Target: a lattice parameter a of 20.4718 Å for Si7GeSn2 (Cm), within 0.0200 Å. Setting varied: share of Si replaced by B. Method: LDA in CP2K 2026.2. For this question, the choice is limited to 0, 3.57, 7.14 and 14.29 %, since those are the only settings at which runs are possible.

Run 1 is at 0 % and yields 20.5680 Å. Starting from an extreme setting, the first result was too high. Settings on that side are exhausted by definition, so we move inward to 7.14 %. The result there is 20.2949 Å.

Fitting a straight line to the last two runs gives about 2.5 %. The nearest available setting, 3.57 %, yields 20.4815 Å. This is acceptably close to the target of 20.4718 Å, so the search is complete.